The aim is to identify which of 10 crystals of space group R-3 has a longitudinal speed of sound of 5.08 km/s, within 0.10 km/s. The longitudinal speed of sound is calculated for one candidate at a time, using CHGNet 0.3.0 in the chgnet package.

The following table lists the candidates and their known mean atomic mass.

| candidate | mean atomic mass (u) |
|---|---|
| HfNiO3 | 57 |
| Al2O3 | 20 |
| Li2NbSbO6 | 32 |
| Sr3TeO6 | 49 |
| Y2ZnNiO6 | 40 |
| Mn3SeO6 | 34 |
| Ga2O3 | 37 |
| Li2TaSbO6 | 41 |
| Li2NbVO6 | 25 |
| Si | 28 |

In earlier results for crystals of space group R-3, those with a higher mean atomic mass have mostly shown a lower longitudinal speed of sound. The search makes use of this relation when selecting candidates.

The search begins with Li2NbVO6. Its longitudinal speed of sound is calculated to be 7.66 km/s. The target has been exceeded, which calls for a higher mean atomic mass. The next candidate is Li2TaSbO6, with 41 u, and the result is 5.97 km/s. From the last two results, a linear estimate indicates a mean atomic mass of approximately 49 u. The next candidate is therefore Sr3TeO6 (49 u), with the result 5.28 km/s. Since the result exceeds the target, the next candidate should have a higher mean atomic mass. HfNiO3, at 57 u, is selected and yields 5.01 km/s. This crystal meets the criterion, and no further candidates need to be examined.